**V2WO8 (Cmm2): setting the band gap by adjusting the biaxial strain in the (001) plane**

The aim was a band gap of 0.749 eV for V2WO8 (Cmm2), within 0.008 eV, by adjusting the biaxial strain in the (001) plane. All runs were AM05 calculations in SIESTA. For the geometries, I used structures that had been relaxed with r2SCAN beforehand. We can run at -1, -0.5, 0, +0.5 and +1 %, but not at anything in between or beyond those.

To begin with I did a run at 0 % and got 0.822 eV. That is above the target. To see which way the value moves, a second run was needed, and at -1 % it gave 0.924 eV. Going by a straight line through the two most recent runs, the target should lie near +0.72 %. I used the nearest available setting, +0.5 %, which gave 0.786 eV. Fitting a straight line to the last two runs points to about +0.90 %. The run at +1 %, as close to that as the settings allow, gave 0.755 eV. That falls within the tolerance, so no further runs were needed.